The task: find the pressure at which Nb2C (CdI2 type) has a basal-plane product of resistivity and mean free path of 23.71 ×10⁻¹⁶ Ω m², give or take 0.20 ×10⁻¹⁶ Ω m². Each trial is an r2SCAN calculation run in the unnamed plane-wave code. Only the settings 0, 3, 6 and 12 GPa are open to us, so we work with these.

Our first try is at 3 GPa, and it comes out at 26.09 ×10⁻¹⁶ Ω m². We are above the target and need a second point to find the direction. At 0 GPa, the result is 26.74 ×10⁻¹⁶ Ω m². From the last two results, a straight line suggests about 14.0 GPa. So we try 12 GPa, the nearest available setting. The result is 23.68 ×10⁻¹⁶ Ω m². That is within the tolerance of the target, so no further runs are needed.